Runs with r2SCAN in VASP 6.6.1 are used to pin down the biaxial strain in the (0001) plane at which the effective hole mass of TiPbBi2O6 (R3) equals 0.977 mₑ, to within 0.007 mₑ. For reference, the available settings are -1, 0, +1 and +2 %, and no others.

We begin at 0 %, which gives 0.916 mₑ. Too low so far. A second run at +1 % is needed to see which way to move. Result: 0.860 mₑ.

The last two runs, joined by a straight line, point to roughly −1.1 %. Running at −1 %, the nearest available, gives 0.974 mₑ. That is within the tolerance of the target, so the search stops here after three runs.